### Target volume per atom for Ti2N (I4_1/amd): search over biaxial strain in the (100) plane

Task: find the biaxial strain in the (100) plane at which the volume per atom of Ti2N (I4_1/amd) reaches 12.644 Å³, within 0.020 Å³. Each run calculates the volume per atom with PET-OMat-S in UPET. Only the settings -1.5, -1, -0.5 and 0 % are available for runs.

Run 1 at 0 %: 12.775 Å³.
It is known that stretching a crystal usually gives it more volume. As the value so far is too high, −0.5 % is chosen next and yields 12.690 Å³.
Drawing a straight line through the last two runs puts the target at about −0.77 %. The run at −1 %, nearest to it, gives 12.603 Å³.
Neither of the neighbouring settings −1 % and −0.5 % gives a result within the tolerance, although 12.644 Å³ lies between their results. The nearer result is that of −1 %, 12.603 Å³. The target would be reached at about −0.76 % on a straight line between them.

Each run from this workflow appears below, in the sequence in which it was made.

<table>
<tr><th>strain (%)</th><th>volume per atom (Å³)</th></tr>
<tr><td>0</td><td>12.775</td></tr>
<tr><td>−0.5</td><td>12.690</td></tr>
<tr><td>−1</td><td>12.603</td></tr>
</table>